I search for the pressure at which the lattice parameter a of InCuO (P4_322) comes to 4.792 Å, accepting a deviation of 0.004 Å. Each run is an r2SCAN calculation in VASP 6.6.1. Only the following settings can be computed: 0, 1.5, 3 and 4.5 GPa.

Starting at 4.5 GPa, I get 4.715 Å. 3 GPa is the next setting I try, because the value is too low and pressure usually shortens the lattice parameters. It yields 4.735 Å. From the last two points, a straight line gives roughly -1.3 GPa. The closest setting I can use is 0 GPa, and it gives 4.794 Å. This is within the tolerance, so the search ends here after three runs.